At which biaxial strain in its plane does TiSnS4 (single layer) have a film height of 2.95 Å? A deviation of up to 0.01 Å is accepted. The search uses PBE calculations run in the unnamed code. Runs are possible only at the following settings: -3, -1.5, 0, +1.5 and +3 %.

The first setting is 0 %. It yields 2.90 Å. This value is too low. One run does not show which way to go. A second run is therefore made at -3 %. It gives 3.00 Å. The last two results define a straight line. It meets the target near -1.5 %. The next run is at -1.5 %, the nearest available setting, and gives 2.95 Å. The tolerance is met. The search concludes with three runs in total.